The task: find among 12 crystals of three elements one whose elastic constant C11 is 42.6 GPa, within 10.0 GPa. I worked through the candidates one at a time with MACE-MPA-0 in MACE. Before choosing, it helps to look at the mean nearest-neighbour distance of the candidates, which earlier calculations have already supplied. The table below gathers them.

```
candidate,mean nearest-neighbour distance (Å)
Al4CoRh (P4/mmm),2.47
Ti3NO3 (R-3m),1.95
VMoAs2 (P-6m2),2.52
CsSnCl3 (cubic perovskite),3.05
BaEu3O4 (Pm-3m),2.62
VW4C5 (P-6m2),2.17
LiTi2Te4 (spinel),2.70
Zr5C2O3 (R-3m),2.30
ScNi4N5 (P4/mmm),1.80
LiTbPb (half-Heusler),2.88
CoCuAg (P3m1),2.58
CuAg2Sn (Heusler),2.86
```

To pick the next candidate, I leaned on a pattern seen in earlier results for crystals of three elements: where the mean nearest-neighbour distance is larger, the elastic constant C11 is mostly lower. The first candidate is LiTbPb, and its elastic constant C11 comes out as 85.4 GPa. Since the value is too high, I chose CsSnCl3, with a mean nearest-neighbour distance of 3.05 Å, which is larger. The result is 48.3 GPa. So this is the crystal the search was meant to find.